Among 12 crystals that contain magnesium, one with a minimum direct gap of 2.53 eV is sought. The tolerance is 0.20 eV. Candidates are calculated one after another with HSE06@PBE in GPAW 26.7.0. These calculations start from structures relaxed with PBEsol.

Each candidate appears below with its known mean atomic mass.

```
candidate    structure  mean atomic mass (u)
MgPbO2          P4/nmm                  65.9
MgZnO2          P4/mmm                  30.4
Mg2ZrHfO6         I4/m                  41.4
Mg3As2           Pn-3m                  44.6
MgH2            rutile                   8.8
Li6MgI8          Fm-3m                  72.1
Mg5Zn2O7          C2/m                  26.0
MgZnO2            Amm2                  30.4
MgGa4CdO8        F-43m                  38.8
Mg3ZnS4           Cmmm                  33.3
Mg2Zn3HgTe6       P3m1                 100.9
Mg2AlTlBr8        Cmmm                  76.6
```

For crystals that contain magnesium, earlier results link mean atomic mass and minimum direct gap. A higher value of one mostly comes with a lower value of the other. The choice of candidates follows this.

Candidate 1 is Mg5Zn2O7, with a minimum direct gap of 5.34 eV. This is above the target. The next crystal is Mg2AlTlBr8, whose mean atomic mass of 76.6 u is higher. It gives 2.61 eV. The result matches the target of 2.53 eV within the tolerance. The search ends with this crystal.